Calculations with SevenNet-0, performed in SevenNet, were used to establish at which share of Hf replaced by Zr the lattice parameter a of HfPbO3 (P4mm) came to 4.1729 Å within a tolerance of 0.0020 Å. The calculations were restricted to 0, 25, 50, 75 and 100 %, and no other settings were available.

At 100 %, the initial calculation yielded 4.1811 Å. Because the opening run sat at an extreme of the range and its result exceeded the target, the search continued from the one side left open. Setting 50 % was tried next and yielded 4.1659 Å. A linear estimate put the target at approximately 73 %. The closest setting that could be used was 75 %, where the result was 4.1738 Å. This value satisfied the tolerance set for the target, and the search finished after three runs in total.